Searching crystals of space group P-6m2 for a set shear modulus

We searched 11 crystals of space group P-6m2 for a shear modulus of 63.25 GPa within 1.00 GPa, running PBE+D3(BJ) in the unnamed code on one candidate at a time. Values of volume per atom for all candidates were already available from earlier calculations:

```
candidate    volume per atom (Å³)
WTeS                        20.55
TaNbW2Se4S4                 19.25
HfTaSe4                     22.15
MoSeS                       18.46
TiMoS4                      17.78
NbWTe2S2                    21.02
B4PN3                       10.61
Al2SeS                      22.98
In2SeS                      27.92
Ga2SeS                      22.98
WMo3S8                      17.34
```

We relied on a trend seen earlier for crystals of space group P-6m2, where those with a larger volume per atom mostly had a lower shear modulus. We started with In2SeS, which gave 14.93 GPa. The result was below the target, so B4PN3 came next, at a smaller volume per atom of 10.61 Å³. It gave 63.73 GPa. This was the crystal the search had been looking for, found after two runs.